## Searching crystals that contain phosphorus for a given effective electron mass

The question is which of 11 crystals that contain phosphorus has an effective electron mass of 1.54 mₑ, within 0.03 mₑ. To answer it, the effective electron mass is calculated with rSCAN in VASP 6.6.1, one candidate after the other. For each candidate, the band gap is already available from earlier calculations.

```
candidate          band gap (eV)
InP (zinc blende)          1.025
CdSnP2 (P-4m2)             0.299
YPO4 (I4_1/amd)            6.588
HgSiPN (P3m1)              0.341
Ag6AsPS6 (R3)              1.391
GaBP2 (P-4m2)              0.684
Ga3As2P (P3m1)             1.248
MgPbP2 (I-42d)             0.738
InBP2 (P-4m2)              0.468
P3N5 (Imm2)                3.224
Al3InSbP3 (Pmm2)           1.183
```

Among crystals that contain phosphorus, a larger band gap mostly goes with a larger effective electron mass, according to earlier results. The search uses this to choose the next candidate. We start with GaBP2, which gives 0.26 mₑ. This is too low, so a crystal with a larger band gap is tried next: P3N5, whose band gap is 3.224 eV. It gives 0.85 mₑ. A linear estimate from the last two results places the target near a band gap of 6.195 eV. The closest remaining candidate is YPO4 (6.588 eV), which yields 1.55 mₑ. This is the crystal that was sought, and no further candidates need to be checked.